At which biaxial strain in the (001) plane does the strain normal to the plane of MnSiCO (Cm) come to 0.7 %, within 0.1 %? We answer this with calculations using PBE in VASP 6.6.1. Runs are possible only at -1.5, -0.75, +0.75 and +1.5 %, and the search therefore stays within this set.

At +0.75 %, the first calculation yields -0.4 %.

So far the value is too low. We know that a crystal that is stretched in a plane usually gets thinner across it. The next run therefore uses -1.5 % and returns 0.7 %. With this result inside the tolerance around the target of 0.7 %, the search concludes after two runs.